The aim was to find the strain along [010] under uniaxial stress at which the mean nearest-neighbour distance of TaNi3 (Pmmn) reached 2.5378 Å, within 0.0030 Å. Calculations with PBE in VASP were used to answer this. The workflow allowed runs at -3.6, -2.4, -1.2 and 0 % and at no other settings.

The search began at -3.6 %, which gave 2.4674 Å.

At this point the result was too low. It is known that stretching a crystal usually moves its atoms apart. The search therefore moved to -2.4 %, which gave 2.4979 Å.

A linear estimate from the last two runs put the target at about -0.8 %, so the next run was made at the nearest available setting, -1.2 %. It gave 2.5260 Å.

The change was in the right direction but too small. A run further on, at 0 %, gave 2.5361 Å.

This met the target: at 0 % the value was 2.5361 Å, after four runs in total.